Target: a density of 3.41 g/cm³ for Na3IO (Pm-3m), within 0.01 g/cm³. The biaxial strain in the (001) plane is varied, and each run is calculated with PBE in VASP. Only the settings -2.4, -1.2, 0, +1.2 and +2.4 % are accessible to the calculations.

A first run at 0 % gives 3.31 g/cm³. The result so far is too low. The search continues on the side indicated by the fact that stretching a crystal usually lowers its density, with -1.2 % giving 3.36 g/cm³. The last two runs, joined by a straight line, point to about -2.4 %. The nearest setting, -2.4 %, gives 3.41 g/cm³. This satisfies the target within tolerance, and the search ends.